Crystals of space group Fm-3m: picking a crystal by its band gap

Find one of 9 crystals of space group Fm-3m whose band gap is 3.74 eV, within 0.20 eV. You compute the candidates one after another using PBE in ABINIT 10.8.3. The table below lists the mean nearest-neighbour distance of each candidate, taken from earlier calculations.

```
candidate   mean nearest-neighbour distance (Å)
LiScAg2Cl6                                2.667
Sr2YSbO6                                  2.205
YCd3                                      3.116
HfSnPb2O6                                 2.237
Sr2TaAlO6                                 2.104
Cs2RbInF6                                 2.434
TlPb3                                     3.463
ZrTiPb2O6                                 2.168
Cs2ScInF6                                 2.375
```

The choice follows a trend from earlier results for crystals of space group Fm-3m. Where the mean nearest-neighbour distance is larger, the band gap is mostly smaller. First you compute HfSnPb2O6 and get 2.52 eV. Since the value falls short of the target, Sr2TaAlO6 comes next, with a smaller mean nearest-neighbour distance of 2.104 Å. It gives 3.70 eV. The value is close enough to 3.74 eV, so this crystal is the answer.